# Matching a required Debye temperature across crystals of four elements

Using SevenNet-l3i5+D3(BJ) in SevenNet 0.13.0, we calculated the Debye temperature for one candidate at a time in order to find which of 11 crystals of four elements reaches 358.9 K within 20.0 K. The mean nearest-neighbour distance of each candidate, as obtained in earlier calculations, appears in the table below.

```
candidate,mean nearest-neighbour distance (Å)
KZr2AlO6 (Pmmm),2.04
YScAl2O6 (P-3m1),1.92
HfTiPb2O6 (P4mm),2.06
ZnAlTlO4 (R3m),1.97
CeCuSnH (P-3m1),2.17
Mg3Zn2CdTe6 (Cm),2.72
Al6Cd4SO12 (I-43m),1.88
ScAl2InO6 (R3),1.93
In2Cd3SnO8 (Cm),2.12
Ca2TaAlO6 (P4/mmm),2.04
ZnInTlO4 (R3m),2.10
```

The selection relied on a trend seen in earlier results for crystals of four elements, in which a larger mean nearest-neighbour distance usually accompanies a lower Debye temperature.

The search started with ScAl2InO6, yielding 665.0 K. To lower the value, a candidate with a larger mean nearest-neighbour distance was selected. CeCuSnH, with 2.17 Å, gave 261.6 K. A straight line through the last two results places the target at a mean nearest-neighbour distance of about 2.11 Å. Of the remaining candidates, ZnInTlO4 (2.10 Å) comes closest, and it gave 298.7 K. Fitting a straight line to the last two results suggests a mean nearest-neighbour distance of roughly 1.99 Å. ZnAlTlO4, at 1.97 Å, is the closest of the candidates left and gave 364.8 K. As the value lies within the tolerance, this is the crystal sought, found after four runs.